We now use GPAW 26.7.0 and rSCAN to find out at what pressure the Fermi velocity of NiPtSi (half-Heusler) comes to 7.27 ×10⁵ m/s, allowing a tolerance of 0.02 ×10⁵ m/s. Before these calculations, the crystal structures were relaxed with a different method, PBEsol. Only the following settings are available for the runs: 0, 2.5, 5 and 10 GPa.

At 10 GPa, the first run comes out at 7.51 ×10⁵ m/s. Our first run sat at one end of the range of settings, and the value it gave was too high. The only way forward is towards the other end, so we try 5 GPa next and obtain 7.35 ×10⁵ m/s. A straight line through the last two runs reaches the target at about 2.5 GPa. The nearest setting available is 2.5 GPa, which gives 7.26 ×10⁵ m/s. This is within the tolerance, so the search ends here.